For VMoCl6 (P-31m), the question was at which biaxial strain in the (10-10) plane its maximum atomic spin moment would equal 1.743 μB, within 0.008 μB. It was answered with rVV10 calculations run in VASP 6.6.1. Runs were possible only at -2, -1, 0, +1 and +2 %.

The first calculation was done at 0 % and gave 1.615 μB. The value fell short of the target, and one run alone gave no direction. A run at +2 % followed and gave 1.743 μB. The result matched the target of 1.743 μB within the tolerance, and no further runs were made.